The task is to find which of 13 crystals that contain titanium has a density of states near the Fermi level of 0.336 states/eV per atom, within 0.030 states/eV per atom. The density of states near the Fermi level is calculated for one candidate at a time, with PBE in CP2K.

The volume per atom of each candidate is known from earlier calculations. The table lists these values.

| candidate | volume per atom (Å³) |
|---|---|
| HfTi3P3C (R3m) | 14.701 |
| Ti3VSi3Ge (Pm) | 14.836 |
| SrTiSi2 (Pmc2_1) | 22.600 |
| TiO (C2/m) | 10.871 |
| Ti6Sn2B (P-62m) | 17.167 |
| TiW2 (CdI2 type) | 16.041 |
| TiTaW2 (P4/mmm) | 16.520 |
| HfTi2CN2 (P3m1) | 10.558 |
| Ti3Ta2CuPt4 (P4mm) | 15.666 |
| TiPdSi2 (Pmc2_1) | 15.087 |
| TiW5 (Cmmm) | 15.989 |
| TiTaRe2 (P2/m) | 15.713 |
| Zr2TiTaSi4 (Pmmm) | 16.663 |

Within crystals that contain titanium, the density of states near the Fermi level is mostly higher where the volume per atom is larger. This rule from earlier results directs the search. Ti6Sn2B is calculated first. It gives 0.686 states/eV per atom. Too high a value calls for a smaller volume per atom. The next candidate is HfTi3P3C, at 14.701 Å³. The result is 0.488 states/eV per atom. This result is too high. A crystal with a smaller volume per atom is therefore next. This is TiO, with a volume per atom of 10.871 Å³. It gives 0.338 states/eV per atom. The target of 0.336 states/eV per atom is reached within the tolerance. This crystal is the answer, found after three runs.